The density of MnNiF4 (Cmmm) depends on the biaxial strain in the (100) plane. We seek the setting that gives 4.32 g/cm³, within 0.01 g/cm³, using calculations with PBEsol in VASP. The search is restricted to the settings at which runs can be performed, namely 0, +0.75, +1.5 and +2.25 %.

A first calculation at 0 % gives a value of 4.46 g/cm³.
Because stretching a crystal usually lowers its density, a result that is too high tells us on which side of the current setting to look. The next run uses +1.5 % and yields 4.37 g/cm³.
Drawing a straight line through the two most recent points, we expect the target at roughly +2.33 %. The closest setting we can use is +2.25 %. It gives 4.32 g/cm³.
This lies within the tolerance of the target, and the search ends here after three runs.

All of the runs described so far are summarised below in the order of their execution.

| strain (%) | density (g/cm³) |
|---|---|
| 0 | 4.46 |
| 1.5 | 4.37 |
| 2.25 | 4.32 |